# Finding the strain along [0001] under uniaxial stress that gives BaInAuAs2 (P3m1) the right transverse strain

To settle which strain along [0001] under uniaxial stress yields a transverse strain of 0.501 % for BaInAuAs2 (P3m1), within 0.050 %, a series of PBEsol calculations was run in GPAW. Runs are available at -3, -1.5, +1.5 and +3 % and at no other settings.

The search begins at +1.5 %, where the result is −0.245 %.

It is known that a crystal that is stretched in one direction usually shrinks across it. Since the value found so far is too low, the search shifts accordingly to −3 %, where the result is 0.530 %.

With that, the target of 0.501 % is met within the tolerance, and two runs turned out to be enough.